**Finding a crystal with a given longitudinal speed of sound among crystals that contain cadmium**

The question here is which of 9 crystals that contain cadmium has a longitudinal speed of sound of 5.421 km/s, within 0.100 km/s. The longitudinal speed of sound is calculated with MACE-MPA-0 in MACE, one candidate at a time. The table below gives the mean atomic mass of every candidate, which is known beforehand.

\begin{tabular}{lrr}
\hline
candidate & structure & mean atomic mass (u) \\
\hline
CdCu2SiTe3Se & Cm & 91 \\
YCdBrO2 & P2\_1/m & 63 \\
Mg6CdO7 & R-3m & 26 \\
VInCd2O6 & C2/m & 49 \\
In2CdGeP4 & I-42m & 67 \\
Mg3Zn4CdS8 & Pm & 44 \\
CdSnAs2 & R-3m & 95 \\
MnCd3S4 & Pmm2 & 65 \\
Mg6ZnCdS8 & P-1 & 36 \\
\hline
\end{tabular}

For crystals that contain cadmium, earlier results suggest that a higher mean atomic mass usually comes with a lower longitudinal speed of sound, and the search follows this. We start with CdCu2SiTe3Se. Its longitudinal speed of sound is 3.635 km/s. Too low. Moving to a lower mean atomic mass, the search takes MnCd3S4, at 65 u, which returns 4.090 km/s. The value lies below the target. The next candidate, Mg3Zn4CdS8, has a lower mean atomic mass of 44 u and yields 5.249 km/s. A straight line through the last two results puts the target at a mean atomic mass of about 41 u. Of the remaining candidates, Mg6ZnCdS8 comes nearest (36 u), and it gives 6.106 km/s. The search ends here without a match. Judging by the results so far and the rule that guided the search, the crystal we are looking for should have a mean atomic mass between 36 u and 44 u, but none of the candidates not yet computed falls in that range. The closest result came from Mg3Zn4CdS8, at 5.249 km/s.